### Target in-plane stress of GeO2 (Pbcn) and the corresponding biaxial strain in the (001) plane

We require the biaxial strain in the (001) plane that brings the in-plane stress of GeO2 (Pbcn) to -5.57 GPa (tolerance 0.80 GPa). Runs were made with the unnamed code at the r2SCAN level. Only the settings -1.5, -0.75, +0.75 and +1.5 % are available for calculation.

A first calculation at +1.5 % yields 6.64 GPa. It is known that more stretching needs more tensile stress. As the present value is too high, the next run uses +0.75 %, which returns 3.45 GPa. A straight line through the last two runs suggests -1.37 %. The nearest setting that can be used is -1.5 %, giving -7.73 GPa. A straight line through the last two runs reaches the target at about -1.07 %. The nearest available setting is -0.75 %, which gives -3.73 GPa. Neither -1.5 % nor -0.75 % gives a result within tolerance, although the target of -5.57 GPa lies between them and no setting sits between the two. The closer of the pair is -0.75 %, with -3.73 GPa. Interpolating linearly gives an estimate of about -1.09 %.